This problem asks for the biaxial strain in its plane that brings the electron affinity of Sn3Se5S (single layer) to 5.51 eV, within 0.01 eV. Each run is an LDA calculation in SIESTA. Prior to the calculations, each crystal structure had been relaxed with PBE. Calculations can be carried out only at the following settings: -1, 0, +1 and +2 %.

Starting at 0 %, the calculation gives 5.56 eV.

This value is too high. Since a single run does not show in which direction to move, a second run is made at +2 %. It gives 5.65 eV.

The straight line through the two most recent results meets the target at roughly -1.1 %. At -1 %, the nearest setting available, the result is 5.51 eV.

The target is thus met within the tolerance, and the search concludes after three runs.